Which strain along [111] under uniaxial stress brings the band gap of MgSe (rock salt) to 1.377 eV, within 0.020 eV? Calculations with LDA, done in GPAW 26.7.0, settle this. The structures used here come from a relaxation with r2SCAN. That step came first. Calculations can be done at -4.5, -3, -1.5 and 0 % and at no other setting.

The search starts at -3 %. The result is 1.423 eV. The value so far is too high. A second run follows at -1.5 %, to see which way to go. Result: 1.534 eV. The value moved away from the target. So the next run goes the other way, to -4.5 %. It gives 1.305 eV. Settings -4.5 % and -3 % are neighbours. Their results bracket 1.377 eV, but neither lies within the tolerance. No setting in between is available. Best result: -3 %, with 1.423 eV. Estimate from a straight line: about -3.6 %.

The runs are collected in the table below. The order is that of execution.

| strain (%) | band gap (eV) |
|---|---|
| -3 | 1.423 |
| -1.5 | 1.534 |
| -4.5 | 1.305 |